At which biaxial strain in the (001) plane does the density of MgO (rock salt) come to 3.52 g/cm³, within 0.01 g/cm³? This is determined with PBEsol in CP2K. Runs exist for -0.8, 0, +0.8 and +1.6 % and for no other setting.

The first run, at 0 %, gives 3.48 g/cm³. The current value is too low, and stretching a crystal usually lowers its density. Accordingly, -0.8 % is tried next and yields 3.52 g/cm³. This meets the target within tolerance, which ends the search.